### Searching crystals that contain oxygen for a target volume per atom

Which of these 14 crystals that contain oxygen reaches a volume per atom of 13.5 Å³, to within 0.3 Å³? To find out, we run MACE-MPA-0 calculations in MACE 0.3.16, one crystal after another.

The following table gives the mean atomic mass of each candidate, known before the search starts.

```json
[
  {"candidate": "Mg2ZnCdO4", "structure": "Pmm2", "mean atomic mass (u)": 36.3},
  {"candidate": "NaCa2OsO6", "structure": "Fm-3m", "mean atomic mass (u)": 38.9},
  {"candidate": "Sr3Pt2O7", "structure": "C2/m", "mean atomic mass (u)": 63.8},
  {"candidate": "KScTi2O6", "structure": "I-42m", "mean atomic mass (u)": 27.6},
  {"candidate": "SrBe3O4", "structure": "P-62c", "mean atomic mass (u)": 22.3},
  {"candidate": "HfTiGe2O8", "structure": "I-4", "mean atomic mass (u)": 41.6},
  {"candidate": "Li2SiO3", "structure": "Cmc2_1", "mean atomic mass (u)": 15.0},
  {"candidate": "Sc2MoN2O2", "structure": "P-6m2", "mean atomic mass (u)": 35.1},
  {"candidate": "TiRuPb4O8", "structure": "Cmmm", "mean atomic mass (u)": 79.0},
  {"candidate": "YSc3Si6N8O6", "structure": "Cm", "mean atomic mass (u)": 25.0},
  {"candidate": "NaLaSn2O6", "structure": "Pmm2", "mean atomic mass (u)": 49.5},
  {"candidate": "ZrHfTi2O8", "structure": "Amm2", "mean atomic mass (u)": 41.1},
  {"candidate": "RbO", "structure": "zinc blende", "mean atomic mass (u)": 50.7},
  {"candidate": "InPbO2", "structure": "P4/mmm", "mean atomic mass (u)": 88.5}
]
```

For crystals that contain oxygen, earlier calculations suggest that mean atomic mass and volume per atom tend to rise together. The choice of the next candidate follows this trend.

Our first calculation is for ZrHfTi2O8, with a result of 10.9 Å³.

That is too low, so we move to a crystal with a higher mean atomic mass: NaLaSn2O6, at 49.5 u. It gives 13.6 Å³.

Since the value is within the tolerance, this is the crystal the search was meant to find.